To find the strain along [110] under uniaxial stress that gives Sr2HfRuO6 (I4/m) a transverse strain of 0.20 % (within 0.05 %), we ran a series of PBE calculations in VASP. Keep in mind that the calculations are available at -2.4, -1.2, +1.2 and +2.4 % and at no other settings.

Run 1 is at +2.4 % and yields −0.43 %. The current value is too low, and a crystal that is stretched in one direction usually shrinks across it. This points to −1.2 % as the next setting. The run gives 0.23 %. That result is close enough to the target, and the search ends. For reference, interpolating between the runs puts exactly 0.20 % at about −1.04 %.